Which biaxial strain in the (0001) plane yields the wanted strain normal to the plane in MgGeN2 (P3m1)

At what biaxial strain in the (0001) plane does the strain normal to the plane of MgGeN2 (P3m1) reach -1.5 %, within 0.1 %? Calculations with PBEsol in Quantum ESPRESSO answer this. Calculations can be done for -3, -1.5, +1.5 and +3 % and for no other setting.

A first calculation at +1.5 % gives -0.7 %. Current value: too high. Because a crystal that is stretched in a plane usually gets thinner across it, we move to +3 %. Result: -1.5 %. Close enough to the target of -1.5 %. The search ends after two runs.